At which share of Ga replaced by In does the density of AlGa3O6 (Cm) come to 6.29 g/cm³, within 0.05 g/cm³? This is determined here with r2SCAN+D4 calculations carried out in the unnamed code. For this question, the available settings are 0, 33.3, 66.7 and 100 %. Runs at any setting in between cannot be made.

At 100 %, the first run gives a value of 6.46 g/cm³. With the first run at an extreme setting and its value too high, all remaining choices lay on one side. Of these, 66.7 % was taken next. Its result was 6.31 g/cm³. This is within the tolerance, and the search ends here after two runs.